The question is which of 11 films that contain silicon has an ionisation energy of 4.471 eV, to within 0.100 eV. Candidates are calculated one after the other with r2SCAN+rVV10 in VASP 6.6.1. The atomic positions and cell shapes had been optimised with r2SCAN in advance.

The table below lists the band gap for each candidate. These values come from earlier calculations.

```
candidate       crystal structure              film  band gap (eV)
SiSn(11-20)              wurtzite   8.4 Å, H-capped          1.734
SiO2(001)                  rutile             4.0 Å          2.765
MgSiN2(11-20)                R-3m             8.5 Å          2.875
SiGeSn(11-20)                P3m1   6.2 Å, H-capped          1.583
SiGe3(100)                   C2/m  19.5 Å, H-capped          0.913
Si5Sn(010)                   Imm2  11.9 Å, H-capped          0.784
SiGe2(100)                   Imma   7.9 Å, H-capped          1.423
Si2GeSnC2(010)                 Cm             6.9 Å          0.353
ZnSiN2(11-20)                P3m1             9.1 Å          1.373
ZrSiO4(110)              I4_1/amd             9.4 Å          4.708
SiGe(110)             zinc blende   3.9 Å, H-capped          2.413
```

The choice among candidates rests on a trend seen earlier for films that contain silicon. There, a higher ionisation energy mostly accompanies a larger band gap.

SiGe2(100) is calculated first. The result is 4.643 eV. The value exceeds the target, so the search moves to a smaller band gap. The next candidate, SiGe3(100), has 0.913 eV. It yields 4.521 eV. This crystal meets the target of 4.471 eV within the tolerance. Two runs were needed in total.